Finding the strain along [110] under uniaxial stress that gives MgZnO2 (P4/mmm) a chosen volume per atom

The question here is at which strain along [110] under uniaxial stress the volume per atom of MgZnO2 (P4/mmm) reaches 9.89 Å³, within 0.01 Å³. We answer it with PET-OMat-S calculations in UPET. For this question the available settings are -3, -1.5, 0, +1.5 and +3 %. Intermediate values cannot be run.

At 0 %, the first calculation gives 9.94 Å³.

The result so far is too high, and stretching a crystal usually gives it more volume. On that basis the search continues with −1.5 %, which returns 9.89 Å³. This is within the tolerance, so the search ends here.